We're looking among 17 crystals that contain titanium for one with an effective electron mass of 1.435 mₑ, give or take 0.200 mₑ. Each candidate is calculated with PBEsol in VASP 6.6.1, one after the other.

From earlier calculations, we already know the band gap of each candidate:

```
candidate	structure	band gap (eV)
Ti3SiO8	P3m1	3.36
TiZnN2	I-42d	1.63
BaSrTi2O6	Pm	1.96
TiSiCO6	P2	3.75
LiLaTi2O6	Amm2	2.34
Ba3HfTi2O9	Cm	2.15
Ba3Zr2TiO9	P4/mmm	1.84
SrTiAl2O6	P4/mmm	0.38
Ti3GeO8	P312	3.52
HfTiGeO6	Imm2	0.41
BaSc2TiO6	Imm2	2.74
CsTiTlF6	P3m1	4.11
TiSi3O8	C2	4.45
Ti4PdPt3Si4	P-43m	0.88
Y2Ti4AgAuO12	Pm	1.42
BaMgHfTiO6	F-43m	1.52
Cs2TiAg2Te4	P4_2/mcm	0.88
```

Among crystals that contain titanium, a larger band gap has mostly gone with a larger effective electron mass in earlier results, so we can use the band gap as a guide.

Let's begin with TiSiCO6. Its effective electron mass is 2.460 mₑ.

The result is above the target, so we pick a crystal with a smaller band gap, namely Ti3SiO8 at 3.36 eV, and get 1.257 mₑ.

That meets the target of 1.435 mₑ within the tolerance, so this crystal is the answer. The search took two runs.